**A search of crystals of four elements for a chosen effective hole mass**

This entry searches 9 crystals of four elements for one whose effective hole mass is 0.640 mₑ to within 0.020 mₑ. Candidates are calculated one after another with PBEsol, using the unnamed code.

The following table gives, for each candidate, the minimum direct gap obtained in earlier calculations.

| candidate | structure | minimum direct gap (eV) |
|---|---|---|
| Al2Ga3InAs6 | P31m | 0.41 |
| AlGa2In3N6 | P31m | 0.56 |
| LiMg2GaS4 | I-42m | 3.14 |
| Mg2Zn2TeSe3 | R3m | 0.44 |
| Y3ScGa2N6 | Cm | 1.74 |
| AlGaCdSe4 | I-4 | 1.78 |
| ZnBe2Cd3S6 | P1 | 1.91 |
| AlGaBP3 | P3m1 | 1.07 |
| Sc4InBP6 | P3m1 | 0.42 |

For crystals of four elements, earlier calculations indicate that where the minimum direct gap is larger, the effective hole mass is mostly larger as well. This trend steers the search.

First to be calculated is AlGa2In3N6, which comes out at 0.252 mₑ. The value is too low, which points to a larger minimum direct gap. The next choice, AlGaCdSe4 at 1.78 eV, yields 0.312 mₑ. That is too low, so a crystal with a larger minimum direct gap is chosen next: LiMg2GaS4, whose minimum direct gap is 3.14 eV. It gives 0.702 mₑ. To bring the result down, a crystal with a smaller minimum direct gap is needed, and ZnBe2Cd3S6, with a minimum direct gap of 1.91 eV, gives 0.428 mₑ. The search ends here without a match. Taken together, the results so far and the rule that guided the search place the minimum direct gap of the wanted crystal between 1.91 eV and 3.14 eV, yet none of the untried candidates falls in that range. The closest value found was that of LiMg2GaS4, at 0.702 mₑ.